## Screening of films that contain aluminium for a specified ionisation energy

Which of 12 films that contain aluminium comes to an ionisation energy of 6.77 eV, within 0.10 eV, was determined through successive HSEsol calculations in the unnamed plane-wave code, one candidate per run. Before the calculations, the structures were relaxed with PBE.

The table below lists the candidates together with their band gap, taken from earlier calculations.

```
candidate	crystal structure	film	band gap (eV)
AlInCu2O4(11-20)	P-3m1	6.2 Å	1.7
KAlClF3(100)	–	7 Å, Cl at the surface	6.5
La2AlFeO6(11-20)	R-3	11.1 Å	3.3
Sc3AlN4(010)	C2/m	6.2 Å	2.2
KAlF4(100)	–	7 Å, F at the surface	8.5
KAlHF3(100)	–	7 Å, H at the surface	7.0
ScAlIn2N4(010)	Cm	5.2 Å	1.7
AlGa2In2As5(11-20)	R3m	8.4 Å	1.7
AlInO3(11-20)	R3m	9.8 Å	2.7
KAlBrF3(100)	–	7 Å, Br at the surface	5.7
AlIn4Sb3As2(11-20)	R3m	4.5 Å	1.8
ZnAlInO4(11-20)	R3m	8.2 Å	3.1
```

In earlier results for films that contain aluminium, the band gap and the ionisation energy mostly rise together, and this relation guided which candidate came next. The search begins with Sc3AlN4(010), which gives 4.10 eV. As the value is below the target, KAlBrF3(100) is chosen next for its larger band gap of 5.7 eV, and it gives 7.88 eV. The value being too high, the search turns to La2AlFeO6(11-20), which has a smaller band gap (3.3 eV). Its calculated value is 6.68 eV. Its result meets the target of 6.77 eV within the tolerance, which identifies it as the crystal sought.